We look for the biaxial strain in the (110) plane at which the Fermi velocity of ZrNbN2 (P4/mmm) reaches 8.204 ×10⁵ m/s within 0.030 ×10⁵ m/s, and answer this with PBE calculations in GPAW 26.7.0. Calculations are possible at -3.6, -2.4, -1.2 and 0 % and at no intermediate or further settings.

Our first run uses 0 % and returns 7.958 ×10⁵ m/s.

A first result below the target at the outermost setting leaves only one direction open. The search therefore turns to -1.2 % and finds 8.197 ×10⁵ m/s.

The value falls within the tolerance, and the search concludes here.